**Search among crystals of space group C2/m for a target mean nearest-neighbour distance**

The task is to find which of 13 crystals of space group C2/m has a mean nearest-neighbour distance of 2.4738 Å, within 0.0300 Å. The mean nearest-neighbour distance is calculated for one candidate at a time, with PET-MAD-S 1.6+D3(BJ) in UPET. The candidates and their known mean atomic mass are listed below.

\begin{tabular}{lr}
\hline
candidate & mean atomic mass (u) \\
\hline
WSeS & 98 \\
As2Te3 & 107 \\
Bi2Sb4Te3Se6 & 117 \\
Sc5GaN6 & 32 \\
Y2Sc3N5 & 38 \\
AlBiO3 & 57 \\
Mg2ZnO3 & 27 \\
YSc4N5 & 34 \\
Ga3Te2S & 83 \\
Y2Sc5N7 & 36 \\
Hg3Bi2S2Cl8 & 91 \\
Bi4AsTe4Cl & 146 \\
GaSe & 74 \\
\hline
\end{tabular}

The choice of candidates is guided by earlier results. For crystals of space group C2/m, those with a higher mean atomic mass mostly have a larger mean nearest-neighbour distance.

A first calculation for Bi4AsTe4Cl yields a mean nearest-neighbour distance of 3.0220 Å. The result is too high. So the search turns to a lower mean atomic mass. The choice is Ga3Te2S, at 83 u. Its result is 2.4649 Å. The tolerance is met. The search ends after two runs.